The aim of this search is to find the biaxial strain in the (001) plane at which the in-plane stress of TiW4 (Fmmm) reaches 5.2 GPa, within 0.7 GPa. Each run is a PBE calculation in SIESTA. Only the settings -1.6, -0.8, +0.8 and +1.6 % can be computed.

The search starts at -1.6 %, where the result is -8.3 GPa. So far the value is too low. It is known that more stretching needs more tensile stress, and this points to +0.8 % as the next setting. The run there returns 3.5 GPa.

The last step helped without going far enough, so the search goes on to +1.6 %. There the result is 6.8 GPa. Since +0.8 % and +1.6 % are neighbours among the available settings and their results bracket 5.2 GPa without either being within the tolerance, no setting satisfies the search. The best available is +1.6 %, at 6.8 GPa. Linear interpolation gives about +1.21 % for the target.